Search for a target band gap among crystals that contain tin

Among 10 crystals that contain tin, one with a band gap of 3.53 eV within 0.02 eV is sought. Each candidate is calculated separately using rev-vdW-DF2 in Quantum ESPRESSO 7.5.

Values of the formation energy from earlier calculations are available for the candidates and are summarised below.

```
candidate   structure  formation energy (eV/atom)
Sn5Se7S3         P3m1                     −0.3773
PtSnS4          P-3m1                     −0.4863
Pt2Sn2Se7S       P3m1                     −0.3572
Sn3Se5S          P3m1                     −0.3738
Pt2SnSe6        P-3m1                     −0.3570
SnBiSbTe4      P2_1/m                     −0.2135
Si5GeSnC5        P3m1                     −0.1051
GeSnTe2        Pmn2_1                     −0.1645
SnPbPF           Amm2                     −0.6638
SrSnF4         P4/nmm                     −3.2215
```

Earlier results for crystals that contain tin show that those with a higher formation energy mostly have a smaller band gap. This was used to guide the choice. Starting with PtSnS4, the calculated band gap is 0.53 eV. The value is below the target, and SrSnF4, with a lower formation energy of −3.2215 eV/atom, is tried next. It gives 3.53 eV. This crystal is therefore the one that was looked for.